This section describes a search for the biaxial strain in the (0001) plane at which the calculated density of NaNbO3 (R-3) equals 4.130 g/cm³ within 0.010 g/cm³. All runs used r2SCAN as implemented in the unnamed plane-wave code. Runs are available at -2, -1, 0, +1 and +2 % and at no other settings.

The initial setting of 0 % results in 4.251 g/cm³. The current value is too high. As stretching a crystal usually lowers its density, the appropriate next setting is +2 %, and this yields 4.135 g/cm³. The search therefore ends at +2 %, with 4.135 g/cm³, after two runs.